## Locating the strain along [11-20] under uniaxial stress at which MgCdSeS (P3m1) reaches the wanted volume per atom

At which strain along [11-20] under uniaxial stress does the volume per atom of MgCdSeS (P3m1) come to 25.54 Å³, within 0.01 Å³? We answer this with PBEsol runs in VASP. We can run the calculations only at 0, +1.2, +2.4 and +3.6 %.

We start at 0 % and get 25.40 Å³.

The value so far is too low. Since stretching a crystal usually gives it more volume, the next run moves to +1.2 %, which gives 25.47 Å³.

Drawing a straight line through the last two points puts the target near +2.4 %. At +2.4 %, the nearest option, we obtain 25.54 Å³.

The value is close enough to 25.54 Å³, so the search closes after three runs.